Which of 12 single layers has an ionisation energy of 7.3 eV? A deviation of up to 0.1 eV is accepted. The ionisation energy is computed with PBEsol in PySCF, for one crystal after another. The crystal structures were relaxed beforehand with PBE.

For each candidate, the band gap is already known from earlier calculations. The table shows these values.

```
candidate      band gap (eV)
CdHgBr4                2.271
Ga4Te2SeS              1.220
InSe                   1.318
Hf3SeS5                1.042
InTe                   1.269
PbBrCl                 2.812
PbBr2                  2.770
MoSe2                  1.463
GeSnCl4                2.290
BiSb3Te4Se2            0.609
Sc2BiSbTe4Se2          0.628
BiSbTeSe2              0.713
```

Earlier results cover single layers. They show that a larger band gap mostly comes with a higher ionisation energy. The workflow uses this to pick candidates. Candidate one is GeSnCl4. It yields 6.9 eV. Since the value is too low, the next crystal needs a larger band gap. PbBr2 has a band gap of 2.770 eV. Its calculated value is 7.2 eV. This crystal meets the tolerance. The search among candidates is complete.